Among 12 crystals that contain oxygen, I looked for one with a maximum zone-centre phonon frequency without LO shift of 1050.3 cm⁻¹ (within 10.0 cm⁻¹), calculating the candidates one after another with PBEsol in VASP 6.6.1. Each candidate comes with a known mean atomic mass, listed here.

```
candidate,mean atomic mass (u)
SrZr2PbO6 (Cmmm),57.3
AlCuO2 (P6_3/mmc),30.6
Ba2SrO3 (Cmcm),68.4
KBa2BrO6 (Fm-3m),49.0
CrMoO6 (P4mm),30.5
NbO2 (rutile),41.6
Y2HfGeO7 (Cm),49.2
Mg2SnO4 (I-42d),33.0
HgPbO2 (R-3m),109.9
NbInO4 (P2/c),45.3
Zr2TiSiO8 (Cmm2),32.2
NiBiO3 (R3c),63.1
```

Earlier results for crystals that contain oxygen show that those with a higher mean atomic mass mostly have a lower maximum zone-centre phonon frequency without LO shift, which helps guide the choice of the next candidate.

For the first candidate, Ba2SrO3, the calculated maximum zone-centre phonon frequency without LO shift is 443.5 cm⁻¹. Being too low, this calls for a candidate with a mean atomic mass that is lower. CrMoO6, at 30.5 u, gives 1048.2 cm⁻¹. This is the one we were after, which ends the search after two runs.